Aim of this series: pick out, from 10 crystals that contain copper, a crystal with a mean nearest-neighbour distance of 2.640 Å within 0.010 Å, calculating one candidate at a time with PBE0 in VASP 6.6.1.

The table gives the known mean atomic mass of every candidate.

```
candidate,mean atomic mass (u)
Mg2AlCuS4 (I-42m),33.42
Cu2HgSnTe4 (I-42m),119.60
GaCuSe2 (I-42d),72.80
GaInCu2Se4 (I-4),78.44
Ga2CuAgSe4 (I-4),78.34
AlCd2CuTe4 (I-42m),103.22
Al2CuAgTe4 (I-4),91.97
CdCuAgSiSe4 (I-4),78.47
AlCuTe2 (I-42d),86.43
Mg2ScCuS4 (I-42m),35.67
```

Earlier results for crystals that contain copper showed that those with a higher mean atomic mass mostly had a larger mean nearest-neighbour distance. This guided the choice of candidates. First candidate: AlCd2CuTe4. Its mean nearest-neighbour distance came out as 2.685 Å. To bring the value down toward the target, a lower mean atomic mass was tried: Al2CuAgTe4, at 91.97 u, which gave 2.645 Å. Its result lay within the tolerance, so this was the crystal looked for. The search ended after two runs.